We want to find, among 11 crystals that contain palladium, one whose elastic constant C33 is 201.5 GPa to within 8.0 GPa. Each candidate is calculated in turn with PET-OMat-S in UPET. We start from the formation energy of each candidate, which earlier calculations provide, as shown in the following table.

```
candidate           formation energy (eV/atom)
AgPd2Sn (P-6m2)                         -0.195
MnCo2Ni4Pd (P-4m2)                       0.006
MnFeCo3Pd3 (R-3m)                        0.020
Co4Pd (I4/mmm)                           0.044
Hf2Pd (I4/mmm)                          -0.526
Ni2PdPt (R-3m)                          -0.004
Y2CdPdSn4 (P4/mmm)                      -0.557
Ni2Pd (P6_3/mmc)                         0.157
CoPdRu2 (P4/mmm)                         0.223
MnFe4Ni3Pd2 (P4mm)                      -0.039
Ni3PdSiGe (P3m1)                        -0.397
```

For crystals that contain palladium, earlier results suggest that the formation energy and the elastic constant C33 mostly rise together, so those with a higher formation energy tend to have a higher elastic constant C33. This guides the choice.

1. A first calculation for Ni2Pd gives an elastic constant C33 of 356.0 GPa.
2. The target lies below this value. The next crystal should have a lower formation energy, and Ni3PdSiGe, at -0.397 eV/atom, is chosen. Its result is 199.8 GPa.

This crystal therefore fulfils the search, which ends after two runs.